# Search of crystals that contain magnesium for a wanted bulk modulus

Here the task is to pick, out of 10 crystals that contain magnesium, one whose bulk modulus is 151 GPa, within 1 GPa. Each candidate is run separately with PBE in GPAW 26.7.0.

The table below lists the formation energy of each candidate, as known from earlier calculations.

```
candidate      structure  formation energy (eV/atom)
MgCdTe2             P3m1                       -0.67
LiMg2Pt          Heusler                       -0.61
Li2LuMg          Heusler                        0.10
Y4MgZnSe8          F-43m                       -1.63
Mg2SeS             P-4m2                       -1.34
MgO            rock salt                       -2.68
MgAg           CsCl type                       -0.25
LiMgSn      half-Heusler                       -0.11
MgZn2CdTe4            Cm                       -0.56
Mg2TeSe            P-6m2                       -1.00
```

To pick the next candidate, it helps that earlier results for crystals that contain magnesium show the bulk modulus mostly falling as the formation energy rises: a higher formation energy tends to mean a lower bulk modulus.

A first run on LiMgSn yields 34 GPa. Too low. Moving to a lower formation energy, the next candidate is MgO at -2.68 eV/atom, giving 151 GPa. This crystal matches 151 GPa within tolerance, which ends the search.